**Search over biaxial strain in the (0001) plane for a given elastic constant C11 of CaGaSiH (P3m1)**

For CaGaSiH (P3m1), we look for the biaxial strain in the (0001) plane at which the elastic constant C11 equals 193 GPa within a tolerance of 3 GPa. The answer is found by running PBEsol calculations in Quantum ESPRESSO at several settings. Because runs are possible only at -3, -1.5, 0, +1.5 and +3 %, any setting outside this list lies beyond what the data set can address.

A first calculation at 0 % returns 164 GPa. Because the value falls short of the target and the right direction cannot be told from a single run, a second run is placed at +3 %, with the result 131 GPa. Drawing a straight line through the two most recent results puts the target at about -2.6 %. The closest setting that can be used is -3 %, which gives 195 GPa. This meets the target of 193 GPa within the tolerance, and the search stopped after three runs in total.